Calculations with LDA in CP2K are made for one candidate at a time, to find which of 13 crystals of space group R3m that contain phosphorus has a transverse speed of sound of 3.932 km/s within 0.100 km/s.

Each candidate is listed below with its mean atomic mass, known in advance.

| candidate | mean atomic mass (u) |
|---|---|
| AlIn3Sb3P | 95.96 |
| AlBP2 | 24.93 |
| Al2PN | 24.74 |
| GaBP2 | 35.62 |
| Al7AsP6 | 32.12 |
| AsPTe2Se | 88.01 |
| Ga7AsP6 | 53.49 |
| Ga2AsP | 61.34 |
| Al2AsP | 39.96 |
| Al4As3P | 45.46 |
| InBP2 | 46.89 |
| GaAlP2 | 39.66 |
| BiPTe2S | 105.44 |

For crystals of space group R3m that contain phosphorus, a higher mean atomic mass has mostly been found together with a lower transverse speed of sound. The next candidate is chosen on this basis.

1. Ga2AsP is calculated first and yields 3.234 km/s.
2. Too low a value is obtained, so the search moves to a lower mean atomic mass. For Al4As3P, with 45.46 u, the result is 3.573 km/s.
3. From a linear estimate through the last two results, the target corresponds to a mean atomic mass of about 28.64 u. The closest remaining candidate is Al7AsP6, with 32.12 u, which yields 4.294 km/s.
4. With a straight line through the last two results, the target is placed at a mean atomic mass of about 38.82 u. Of the candidates left, GaAlP2 is nearest, at 39.66 u, and the result is 3.980 km/s.

The crystal sought is thus found after four runs.